**Finding the biaxial strain in the (11-20) plane that sets the density of Ga2In3As5 (R3m)**

The target is a density of 5.120 g/cm³ for Ga2In3As5 (R3m), with a tolerance of 0.010 g/cm³. The biaxial strain in the (11-20) plane is varied, and each setting is calculated with PET-OMat-S in UPET. Only the values -0.8, 0, +0.8 and +1.6 % can be sampled in the calculations.

The search begins at 0 %, which gives 5.210 g/cm³.
The last value was too high. It is known that stretching a crystal usually lowers its density. This points to +1.6 % as the next setting. The run gave 5.097 g/cm³.
The results at 0 % and +1.6 % bracket the target. A run at +0.8 %, between them, gives 5.154 g/cm³.
The search stops here with no result within the tolerance. The neighbouring settings +0.8 % and +1.6 % bracket the target of 5.120 g/cm³. The closer one is +1.6 %, at 5.097 g/cm³. A linear estimate between them puts the target at about +1.28 %.